**Identification of a crystal with a specified volume per atom among crystals of space group Cmc2_1**

Among 12 crystals of space group Cmc2_1, the one with a volume per atom of 11.4 Å³, within 0.8 Å³, is sought. The volume per atom is calculated with PBEsol in the unnamed code for one candidate at a time. Known values of the mean atomic mass for the candidates are collected in the table below.

| candidate | mean atomic mass (u) |
|---|---|
| Sr2MgSb2 | 89 |
| BaMgF4 | 40 |
| Si2SnC3 | 35 |
| Zn2PN3 | 34 |
| Zn2CdSeS2 | 64 |
| MnSe | 67 |
| MgZn2Te3 | 90 |
| WP2 | 82 |
| ScB2N3 | 18 |
| Al3As2P | 44 |
| CuPtAsS2 | 80 |
| Cu2SiS3 | 42 |

In earlier results for crystals of space group Cmc2_1, the volume per atom is mostly larger when the mean atomic mass is higher. The selection of candidates is based on this.

The search starts with MgZn2Te3, which gives 29.6 Å³.

A lower mean atomic mass is sought in the next candidate because the last result lies above the target. This leads to Zn2PN3, with 34 u, which gives 10.4 Å³.

From the last two results, a linear estimate points to a mean atomic mass of roughly 37 u. Among those left, Si2SnC3 is closest with 35 u. It returns 11.9 Å³.

This is within the tolerance around the target of 11.4 Å³, so this crystal is the one sought. The search is ended after three runs.